We determine the strain along [010] under uniaxial stress at which the uniaxial stress of TaNbP2 (Imm2) reaches 1.42 GPa to within 0.30 GPa, using PBEsol calculations in CP2K. Runs are available exclusively at -1, -0.5, +0.5 and +1 %, and no intermediate settings were examined.

The search begins at -0.5 %, where the value is -1.38 GPa.

The present value is too low. Because more stretching needs more tensile stress, the appropriate next setting is +1 %, and this yields 2.59 GPa.

A linear estimate from the two latest runs gives approximately +0.56 %. Running at the nearest available setting, +0.5 %, yields 1.35 GPa.

As this matches 1.42 GPa within the tolerance, the procedure is complete after three runs.